### The biaxial strain in the (001) plane at which ZnAl2SnN4 (Pm) reaches a target band gap

We want to find the biaxial strain in the (001) plane at which the band gap of ZnAl2SnN4 (Pm) reaches 1.19 eV, within 0.01 eV. We answer this with calculations using r2SCAN in VASP. Only the following settings are possible for the runs: -1, 0, +1 and +2 %.

At 0 %, the first run gives 1.24 eV. This is above the target. We cannot yet tell which way to move. A second run at +2 % gives 1.13 eV. A straight line through the last two runs reaches the target at about +0.9 %. The nearest setting we can use is +1 %. It gives 1.19 eV. This result is within the tolerance. The search took three runs in total.